# Share of In replaced by Al as a control on the effective electron mass of In2AsP (Cm)

We ask at which share of In replaced by Al the effective electron mass of In2AsP (Cm) reaches 0.045 mₑ, within 0.020 mₑ, and answer this with calculations using r2SCAN in VASP 6.6.1. Runs are available at 0, 25, 62.5 and 75 % and at no other settings.

At 25 %, the first calculation yields 0.082 mₑ.

The first value is too high, but the way down is not yet clear. A run at 0 % gives 0.038 mₑ.

This is within the tolerance of the target value, so the search ends.